Thickness of a film with (10-10) faces as a handle on the minimum direct gap of AlAs (wurtzite)

The goal is a minimum direct gap of 1.589 eV, within 0.010 eV, for AlAs (wurtzite). The setting to adjust is the thickness of a film with (10-10) faces, and each run uses PBEsol in GPAW. Keep in mind that calculations are possible at 3.5, 6.9, 10.4 and 13.9 Å only.

A first calculation at 3.5 Å yields 2.413 eV. Since the starting setting was an extreme one and its result came out too high, the search can only move in one direction. Trying 10.4 Å gives 1.594 eV. This result lies within the tolerance, and the search ends here.